At which share of Sr replaced by Ca does the density of SrO (rock salt) reach 3.63 g/cm³, within 0.09 g/cm³? Calculations with PBEsol in VASP are used to answer this question. Within this study, a crystal can be computed at 0, 25, 50, 75 and 100 % only.

A first calculation at 25 % yields 4.71 g/cm³.
Because the value is above the target and its trend is not yet known, the next run is placed at 75 %. It gives 3.88 g/cm³.
A straight line through the last two runs reaches the target at about 90 %. The nearest available setting is 100 %, which gives 3.42 g/cm³.
Between the neighbouring settings 75 % and 100 %, the results straddle 3.63 g/cm³, and neither is close enough to count as a success. Of the two, 100 % comes nearer, giving 3.42 g/cm³. A linear estimate places the target at roughly 89 %.

The runs described above are gathered here in a single table, arranged in the order of their execution.

\begin{tabular}{lr}
\hline
share replaced (\%) & density (g/cm³) \\
\hline
25 & 4.71 \\
75 & 3.88 \\
100 & 3.42 \\
\hline
\end{tabular}